Goal: find the pressure at which the lattice parameter a of ZrTi3Nb2N6 (P3m1) reaches 3.08 Å, within 0.01 Å. Calculations with PBE in Quantum ESPRESSO 7.5. Runs are possible only at 0, 4, 8 and 12 GPa.

The starting run, at 8 GPa, yields 3.05 Å. Current result: too low. Because pressure usually shortens the lattice parameters, 4 GPa is the setting to try next. The run gives 3.06 Å. Right direction, not far enough. Next run at 0 GPa: 3.08 Å. The target is met within tolerance after three runs. No further runs.